**A target change in volume per atom among point defects in crystals that contain selenium**

This search asks which of 9 point defects in crystals that contain selenium reaches a change in volume per atom of -0.63 %, within 0.10 %. We use r2SCAN+D3(BJ) in VASP 6.6.1 and calculate one candidate at a time.

The table below lists the distance to the site's neighbours for each candidate, taken from earlier calculations.

| candidate | crystal structure | defect | mean distance to neighbours (Å) |
|---|---|---|---|
| Sb2Te2Se | R3m | Sn-doped, cell of 35 atoms | 3.0117 |
| MgZnSe2 | R3m | 25% P | 2.4925 |
| SnSeS | P3m1 | Bi-doped, cell of 36 atoms | 3.0442 |
| ZrHfTa2Se8 | P2/m | 6.25% As | 2.6019 |
| Mo2TeSeS2 | P3m1 | Sb-doped, cell of 24 atoms | 2.7433 |
| Pt4Se5S3 | P3m1 | P-doped, cell of 36 atoms | 2.3880 |
| TaWSe2S2 | P3m1 | Cl-doped, cell of 24 atoms | 2.5077 |
| Sn2SeS3 | P3m1 | 16.7% P | 2.6104 |
| TiMoSeS3 | P3m1 | Nb-doped, cell of 24 atoms | 2.4914 |

A useful guide here comes from earlier results for point defects in crystals that contain selenium. In these, a larger distance to the site's neighbours is mostly found together with a larger change in volume per atom, and we chose candidates accordingly.

The first candidate is ZrHfTa2Se8 with 6.25% As, and its change in volume per atom comes out as -0.07 %.

That lies above the target, so we move to MgZnSe2 with 25% P, which has a smaller distance to the site's neighbours of 2.4925 Å. The calculation gives -2.03 %.

We need to bring the value up, so the next crystal should have a larger distance to the site's neighbours. We pick Cl-doped TaWSe2S2 (2.5077 Å) and get -1.27 %.

After three runs, the search ends without a match. The results so far and the rule that guided the search indicate that the crystal we want should have a distance to the site's neighbours between 2.5077 Å and 2.6019 Å. None of the candidates left untried falls in that range, however. The closest result came from ZrHfTa2Se8 with 6.25% As, at -0.07 %.